Matching a required longitudinal speed of sound within a set of crystals of space group Pmmm

The question is which of 14 crystals of space group Pmmm has a longitudinal speed of sound of 4.85 km/s, within 0.10 km/s. The longitudinal speed of sound is calculated for one candidate at a time with PBEsol in the unnamed plane-wave code. From earlier calculations, volume per atom is available for every candidate and is given in the table below.

| candidate | volume per atom (Å³) |
|---|---|
| NiCu2Pd3Sn2 | 14.550 |
| MnGaNiRh | 12.677 |
| VWB4 | 8.202 |
| Sr2MnAlO5F | 10.850 |
| AlIrWMo | 14.656 |
| MnAlNiRh | 12.607 |
| Ca3GeSe4 | 24.527 |
| NiCuPdSn | 13.962 |
| MnInNiRh | 14.208 |
| Ni2CuSn | 12.833 |
| TiPtSi2 | 13.948 |
| MnZnNiRh | 12.462 |
| PtIrWMo | 14.779 |
| VNi4Mo | 11.457 |

The choice was guided by a trend seen in earlier results for crystals of space group Pmmm: a larger volume per atom mostly comes with a lower longitudinal speed of sound.

1. Starting with PtIrWMo, a value of 5.63 km/s is found.
2. This is too high, so a crystal with a larger volume per atom is taken next: Ca3GeSe4, with a volume per atom of 24.527 Å³. It gives 4.82 km/s.

This is therefore the crystal that was being looked for, with the target of 4.85 km/s met within tolerance.